A search over the strain along [0001] under uniaxial stress for a chosen mean nearest-neighbour distance of Ti (hcp)

At which strain along [0001] under uniaxial stress does the mean nearest-neighbour distance of Ti (hcp) reach 2.906 Å, within 0.002 Å? We answer this with a series of EAM calculations in LAMMPS. Only the settings 0, +0.75, +1.5 and +2.25 % were available for the calculations, and any answer must be drawn from them.

We begin at 0 %, which yields 2.895 Å. The value so far was too low. Because stretching a crystal usually moves its atoms apart, the next run used +1.5 %, which gave 2.920 Å. From the last two runs, a linear estimate puts the target at roughly +0.66 %. At +0.75 %, the closest setting available, the result is 2.907 Å. This lies within the tolerance, so the search ends here.